**Searching crystals of three elements for a wanted transverse speed of sound**

I am looking for a crystal among 9 crystals of three elements whose transverse speed of sound is 3.0 km/s, within 0.1 km/s. Each candidate is calculated in turn with LDA in SIESTA.

The following table shows the mean nearest-neighbour distance of the candidates, as obtained in earlier calculations.

```
candidate          mean nearest-neighbour distance (Å)
ZnGeSe (P3m1)                                     2.62
MgGeN2 (P3m1)                                     1.88
Cd2SeS (P-4m2)                                    2.54
YAsO4 (I4_1/amd)                                  1.80
Pb4TeSe3 (Pm-3m)                                  3.09
TaNbTe8 (P422)                                    2.86
MgBe3O4 (Pm)                                      1.66
ZnSnO3 (R32)                                      2.02
LiGa2Ni (Heusler)                                 2.50
```

For crystals of three elements, those whose mean nearest-neighbour distance is larger have mostly had a transverse speed of sound that is lower, according to earlier results. That guides which candidate comes next.

1. The calculation for Pb4TeSe3, the first candidate, gives 1.9 km/s.
2. Too low, so I pick ZnGeSe, whose mean nearest-neighbour distance is smaller at 2.62 Å. Its result is 2.4 km/s.
3. The last two results, on a straight line, call for a mean nearest-neighbour distance near 2.06 Å. ZnSnO3 comes closest with 2.02 Å and gives 3.0 km/s.

The search is complete after three runs, since this crystal is the one that was looked for.